# Matching a desired band gap within a set of crystals that contain lithium

We look for a crystal among 12 crystals that contain lithium whose band gap is 3.7 eV, to within 0.3 eV. Each candidate is calculated in turn with MS2, using GPAW 26.7.0. Structural relaxation had been done separately, with PBEsol, prior to the calculations reported here.

The mean atomic mass of each candidate is already known and is listed in the following table.

| candidate | structure | mean atomic mass (u) |
|---|---|---|
| LiAg2Ge | Heusler | 73.8 |
| NaLiB2O4 | Pc | 14.4 |
| Li2AlGaTe4 | I-4 | 77.6 |
| LiAlO2 | R-3m | 16.5 |
| LiCoAs | P4/nmm | 46.9 |
| LiYS2 | R-3m | 40.0 |
| Li2PbAsP | P4mm | 65.4 |
| Li2ClF | P4/mmm | 17.1 |
| Li2AgGe | F-43m | 48.6 |
| Li2AuGe | F-43m | 70.9 |
| NaLiGa2Te4 | P-42c | 85.0 |
| Li2TiWO6 | R3 | 34.2 |

The choice of candidates is guided by earlier results for crystals that contain lithium, in which a higher mean atomic mass mostly came with a smaller band gap.

Starting with Li2AuGe, we obtain a band gap of 0.0 eV. The result lies below the target. We therefore move to a lower mean atomic mass and calculate Li2TiWO6 (34.2 u), which yields 3.9 eV. This crystal therefore meets the requirement, which completes the search.